Runs with PBEsol in VASP are used to pin down the strain along [001] under uniaxial stress at which the mean nearest-neighbour distance of Sc3GaInN5 (I4mm) equals 2.1602 Å, to within 0.0010 Å. Runs can only be done at -1, -0.5, 0, +0.5 and +1 %. Nothing in between is available.

First run at 0 %: 2.1671 Å. -0.5 % was chosen next because stretching a crystal usually moves its atoms apart and the last value was too high. It comes out at 2.1604 Å. Inside the tolerance, so no further runs are needed. Two runs in all.